Biaxial strain in the (010) plane and the mean nearest-neighbour distance of CoPt3Si4 (P2_1/m)

Target: a mean nearest-neighbour distance of 2.363 Å ± 0.001 Å for CoPt3Si4 (P2_1/m), by adjusting the biaxial strain in the (010) plane. Calculations: PBEsol, VASP. The calculations can be run at 0, +1, +2 and +3 % and at no other settings.

The search begins at 0 %, with a result of 2.357 Å. Stretching a crystal usually moves its atoms apart. With the value so far too low, the search continues at +1 %, which yields 2.364 Å. That is close enough to the target of 2.363 Å, and no further runs are needed. An interpolation between the runs puts the exact value of 2.363 Å at about +0.86 %.